**On the biaxial strain in the (0001) plane required for a given band gap of AlGa3O6 (R3)**

The question is at which biaxial strain in the (0001) plane the band gap of AlGa3O6 (R3) reaches 5.327 eV, within 0.040 eV. I approached it with GLLB-SC calculations in GPAW. The crystal structures had been relaxed with r2SCAN before these calculations. Runs are possible at 0, +1, +2 and +3 % and at no other settings.

At 0 %, the calculation gives 5.762 eV. Since the starting point was an extreme setting and the result was too high, the search can only move in one direction. The next candidate is +1 %, and it yields 5.552 eV. A straight line through the last two runs reaches the target at about +2.1 %. The nearest available setting is +2 %, which gave 5.305 eV. That is close enough to the target of 5.327 eV, and the search concludes after three runs.